Finding the pressure that gives TiNiGe (half-Heusler) a target mean nearest-neighbour distance

The target here is a mean nearest-neighbour distance of 2.39 Å for TiNiGe (half-Heusler), accepted within 0.01 Å. Runs at different values of the pressure are calculated with PBEsol in VASP until one meets it. No run can be made at settings other than 0, 3, 6 and 12 GPa.

Starting at 0 GPa, the calculation returns 2.42 Å. The current result is too high. Since pressure usually brings the atoms closer together, the next setting is chosen on the side that corrects this, which is 3 GPa. It gives 2.41 Å. The direction was right, and the next run goes further along it, to 6 GPa. The result there is 2.39 Å. This result is within the tolerance, so the search ends here.